Among 13 crystals of space group I-4m2, I searched for one whose elastic constant C13 is 136.9 GPa to within 2.0 GPa. Each candidate was calculated separately with PBEsol in GPAW. For each candidate, the volume per atom from earlier calculations is as follows.

| candidate | volume per atom (Å³) |
|---|---|
| Zn2HgTe2Se | 27.9 |
| Si2Sn | 24.4 |
| Al2InP2N | 17.7 |
| Mg2HgSe2S | 25.8 |
| Al2GaAs3 | 23.0 |
| AlIn2P3 | 23.6 |
| AlIn2Sb3 | 32.4 |
| ZnHg2Te3 | 32.1 |
| KLiMgTe2 | 30.0 |
| YTaSi2O8 | 11.0 |
| Ga2InSbAs2 | 26.5 |
| AlIn2As3 | 26.2 |
| In3SbAs2 | 30.1 |

To choose among the candidates, I rely on earlier results for crystals of space group I-4m2, which show that those with a larger volume per atom mostly have a lower elastic constant C13. I began with Al2GaAs3, whose elastic constant C13 I calculated as 53.6 GPa. The result is below the target. Next came YTaSi2O8, with a smaller volume per atom of 11.0 Å³, which gave 138.0 GPa. This is the crystal the search was meant to find, and no further candidates need checking.